### Adjustment of the band gap of Mg5Zn2O7 (R-3m) by strain along [11-20] under uniaxial stress

The aim is to determine the strain along [11-20] under uniaxial stress for which Mg5Zn2O7 (R-3m) attains a band gap of 2.81 eV, within a tolerance of 0.02 eV. The calculations are carried out in VASP with PBEsol. Calculations are available only at the following settings: 0, +1.5, +3 and +4.5 %.

The search begins at 0 %, where the result is 3.01 eV.

At the extreme setting used first, the value was too high. This leaves only the settings on one side to be tried. The run at +3 % gives 2.84 eV.

The last step moved the value in the right direction but not far enough, so the next run is made further on, at +4.5 %. It gives 2.76 eV.

Although the target of 2.81 eV lies between the results for +3 % and +4.5 %, two adjacent settings, neither result is within the tolerance, and no further setting remains. Of the two, +3 % is closer, with 2.84 eV. A linear estimate places the target at about +3.6 %.

The runs described above are listed below in the order in which they were carried out.

| strain (%) | band gap (eV) |
|---|---|
| 0 | 3.01 |
| 3 | 2.84 |
| 4.5 | 2.76 |